# Selecting from crystals that contain zinc by formation energy

This record asks which of 11 crystals that contain zinc has a formation energy of -2.139 eV/atom, to within 0.070 eV/atom. The formation energy is calculated for one candidate at a time with PBE in VASP 6.6.1.

Values of mean nearest-neighbour distance from earlier calculations are listed for every candidate below.

| candidate | structure | mean nearest-neighbour distance (Å) |
|---|---|---|
| ZnPb2Se2S | Cm | 2.568 |
| Zn2CdAsP | P4mm | 2.541 |
| ZnHgSiTe4 | I-4 | 2.618 |
| MgZn2CdS4 | P-42m | 2.408 |
| Zn2SeS | P6_3mc | 2.388 |
| Zn2Hg3PbS6 | P3m1 | 2.502 |
| Zn4TeSe3 | Cm | 2.503 |
| ZnGa2O4 | R3m | 1.974 |
| MgSc4ZnN4F4 | F-43m | 2.058 |
| ZrHfZn2O6 | P4/mmm | 2.180 |
| V2ZnSe4 | spinel | 2.491 |

Earlier results for crystals that contain zinc show that those with a larger mean nearest-neighbour distance mostly have a higher formation energy, and this guided the choice of candidates.

1. Starting with ZnHgSiTe4, the calculated formation energy is -0.190 eV/atom.
2. To bring the value down, a candidate with a smaller mean nearest-neighbour distance is needed. MgSc4ZnN4F4, whose mean nearest-neighbour distance is 2.058 Å, gives -2.091 eV/atom.

As this is close enough to the target of -2.139 eV/atom, no further crystals were examined.